For MgZnSn6O8 (single layer), we seek the biaxial strain in its plane that brings the band gap to 3.467 eV, allowing a deviation of 0.010 eV. The values come from VASP 6.6.1 calculations with HSE06. Relaxation of the crystal structures had been carried out with PBEsol before the present calculations. Calculations are available at 0, +1, +2 and +4 % and at no other settings.

The first run, at 0 %, gives 3.570 eV. The first run was placed at one end of the range of settings, and its result came out too high. Only settings on one side are left to try, so the search moves to +2 %, which gives 3.463 eV.

That is close enough to the target of 3.467 eV, so no further run is needed. An interpolation between the runs places the exact value of 3.467 eV at about +1.93 %.